Here is a search problem. Which of these 13 films with (100) faces that contain germanium has a work function of 4.31 eV to within 0.04 eV? We answer it with the unnamed code at the r2SCAN level, one candidate after another. Earlier calculations give the mean nearest-neighbour distance for each candidate, as listed here.

\begin{tabular}{lrrr}
\hline
candidate & crystal structure & film & mean nearest-neighbour distance (Å) \\
\hline
WGe2(100) & I4/mmm & 11.6 Å & 2.6439 \\
PdPtGe2(100) & Pmn2\_1 & 7.3 Å & 2.4650 \\
CoCuGe2(100) & Pmn2\_1 & 3.5 Å & 2.3394 \\
LuNi2Ge2(100) & I4/mmm & 8.1 Å & 2.4167 \\
TiSiGe(100) & C2/c & 6.4 Å & 2.5586 \\
LaCuAuGe2(100) & I-4m2 & 10.7 Å & 2.6453 \\
Ti2NiIrGe2(100) & Pmn2\_1 & 7.7 Å & 2.4254 \\
W2MoSi4Ge2(100) & Fmm2 & 6.9 Å & 2.5411 \\
LaIrGe3(100) & I4mm & 8.9 Å & 2.5816 \\
Ni3SiGe2(100) & – & 8 Å, Si at the surface & 2.3028 \\
Si2GeSnC2(100) & I-4m2 & 5.2 Å & 2.0137 \\
Hf2Ti2Si6GeSn(100) & – & 9 Å, Sn at the surface & 2.5618 \\
CaNiGe(100) & P4/nmm & 8.3 Å & 2.4981 \\
\hline
\end{tabular}

Among films with (100) faces that contain germanium, a larger mean nearest-neighbour distance has mostly gone with a smaller work function in earlier results, which tells us where to look.

The first candidate is LaIrGe3(100). Its work function comes out as 4.17 eV.

Since the result is too low, W2MoSi4Ge2(100) comes next. Its mean nearest-neighbour distance of 2.5411 Å is smaller. The calculation gives 4.33 eV.

This crystal fits the target, and the search is done.